# Finding the pressure that gives SnPb3S4 (Cmmm) the right lattice parameter c

At what pressure does SnPb3S4 (Cmmm) arrive at a lattice parameter c of 4.1353 Å, give or take 0.0070 Å? The search below answers this with PET-OMat-S calculations in UPET. Runs are available at 0, 1.5, 3, 4.5 and 6 GPa and at no other settings.

To begin with, a run at 0 GPa gives 4.2197 Å. So far the result is too high. Physics offers a guide here: pressure usually shortens the lattice parameters. Following that hint, the next run uses 3 GPa and yields 4.1494 Å. That moved in the right direction without quite getting there, and a run further on at 6 GPa gives 4.0860 Å. As the target sits between the results at 3 GPa and 6 GPa, the setting 4.5 GPa in between is tried next. The result is 4.1156 Å. Settings 3 GPa and 4.5 GPa sit next to each other in the available range, and the target of 4.1353 Å falls between their results. Neither is close enough to count, however. The best that can be offered is 3 GPa, which gives 4.1494 Å, together with a linear estimate of about 3.6 GPa for where the target would be reached.